We want to find, among 16 crystals of space group P-6, a crystal with an elastic constant C13 of 137 GPa, allowing 6 GPa either way. The elastic constant C13 is calculated one candidate after another with SevenNet-0 in SevenNet 0.13.0.

For each candidate, the mean nearest-neighbour distance has been calculated before, and we gather these values in the table below.

| candidate | mean nearest-neighbour distance (Å) |
|---|---|
| Hf2Co12P7 | 2.233 |
| TaNbVN3 | 2.086 |
| Hf3Ta2WN6 | 2.146 |
| Zr3Co3SiGe2 | 2.541 |
| Hf3Co3SiGe2 | 2.515 |
| Ta4NbVN6 | 2.078 |
| Ta2NbN3 | 2.093 |
| Pd6Si2Ge | 2.501 |
| Ba2ZnS3 | 2.552 |
| Hf3Ge3N8 | 1.917 |
| TaNbN2 | 2.092 |
| TaNbC2 | 2.137 |
| Co3W3Si2Ge | 2.389 |
| Ta5NbN6 | 2.097 |
| Ta2Co12P7 | 2.221 |
| NaMgPt4 | 2.809 |

Earlier results for crystals of space group P-6 show that mean nearest-neighbour distance and elastic constant C13 mostly move in opposite directions, so that a larger mean nearest-neighbour distance tends to go with a smaller value of elastic constant C13. We use this to guide the choice among the candidates. Beginning with Ta4NbVN6, we find 229 GPa. The value lies above the target, so the next candidate should have a larger mean nearest-neighbour distance. We take Co3W3Si2Ge, with 2.389 Å, and obtain 229 GPa. Since the result is too high, we choose NaMgPt4, whose mean nearest-neighbour distance of 2.809 Å is larger. The calculation gives 101 GPa. We are below the target and therefore move to a smaller mean nearest-neighbour distance. For Ba2ZnS3, at 2.552 Å, we find 9 GPa. The step to Ba2ZnS3 went against the rule of thumb and away from the target. The mean nearest-neighbour distance alone does not settle the matter, so we go on. We are below the target and therefore move to a smaller mean nearest-neighbour distance. For Pd6Si2Ge, at 2.501 Å, we find 141 GPa. With this result the search ends, since the crystal matches the target of 137 GPa.